Calculations with PBEsol in VASP 6.6.1 were used to locate the pressure at which the lattice parameter c of Co5Ni3SiGe3 (P3m1) came to 9.70 Å, within 0.01 Å. Only the settings 0, 4, 8 and 12 GPa were available for the calculations.

A first calculation was performed at 0 GPa and yielded 9.92 Å. The value obtained so far was too high. Since pressure usually shortens the lattice parameters, the search moved to 4 GPa, which gave 9.84 Å. A straight line through the last two runs reached the target at about 11.0 GPa. The nearest available setting, 12 GPa, gave 9.71 Å. The result was accordingly accepted as matching the target of 9.70 Å, and the search was stopped.